The task is to find, among 13 crystals that contain indium, a crystal with a band gap of 0.24 eV, within 0.06 eV. The band gap is computed for one candidate after another, using optB88-vdW in Quantum ESPRESSO. All crystal structures had been optimized with PBEsol before the calculations. The table below gives the known mean atomic mass of every candidate.

| candidate | mean atomic mass (u) |
|---|---|
| Sc3In2N5 (I4/mmm) | 43.45 |
| AlIn5B2P8 (Pm) | 54.41 |
| ScInN2 (P3m1) | 46.95 |
| AlGa2In5P8 (Pm) | 61.77 |
| AlIn4N5 (C2/m) | 55.63 |
| ScInSeS2 (P2/m) | 60.57 |
| Al3InN4 (Pm) | 31.47 |
| ScInTe2Se (P2/m) | 98.79 |
| GaIn3As4 (Pmm2) | 89.23 |
| YGaInN3 (C2/m) | 52.58 |
| Ti12GaIn2Sn (P-6m2) | 62.03 |
| Ti12In2TlSn (P-6m2) | 70.45 |
| InTlS2 (P6_3/mmc) | 95.83 |

For crystals that contain indium, earlier results link the mean atomic mass to the band gap. A higher mean atomic mass mostly comes with a smaller band gap. The search follows this trend.

1. First we take ScInTe2Se. Its band gap is 0.00 eV.
2. The last result lies below the target. We pick GaIn3As4, since its mean atomic mass of 89.23 u is lower. Its result is 0.00 eV.
3. The result falls short of the target. The next candidate should have a lower mean atomic mass. We take Ti12In2TlSn, whose mean atomic mass is 70.45 u, and obtain 0.00 eV.
4. That value is too low. A lower mean atomic mass should help, so we try Ti12GaIn2Sn (62.03 u). The result is 0.00 eV.
5. Too low. Next comes AlIn5B2P8, with a lower mean atomic mass of 54.41 u. It yields 0.23 eV.

This lies within the tolerance. The search therefore stops at this crystal.